There are 10 candidates, all of them crystals of space group R-3m. We want one with a Fermi velocity of 3.0 ×10⁵ m/s, accurate to 0.2 ×10⁵ m/s. The calculations use r2SCAN, run in VASP 6.6.1. The table lists the mean nearest-neighbour distance of each candidate. These values come from earlier calculations.

| candidate | mean nearest-neighbour distance (Å) |
|---|---|
| MgPdO2 | 2.1360 |
| ZrNbC2 | 2.2769 |
| LiMoSe2 | 2.6159 |
| TiVSi2 | 2.4674 |
| Zn2TeSe | 2.7281 |
| HgSbSe2 | 2.9304 |
| TaNbAs2 | 2.6209 |
| MgSn | 3.0140 |
| Cu2SbBr | 2.6897 |
| Cd2SbBr | 2.9823 |

We can use a trend found in earlier results for crystals of space group R-3m. In these crystals, the Fermi velocity is mostly higher where the mean nearest-neighbour distance is larger. That guides our choice. The first candidate is HgSbSe2. Its Fermi velocity comes out as 7.1 ×10⁵ m/s. Too high. Next comes LiMoSe2, with a smaller mean nearest-neighbour distance of 2.6159 Å. It yields 3.2 ×10⁵ m/s. The value matches the target within the tolerance. This crystal is the one sought, found after two runs.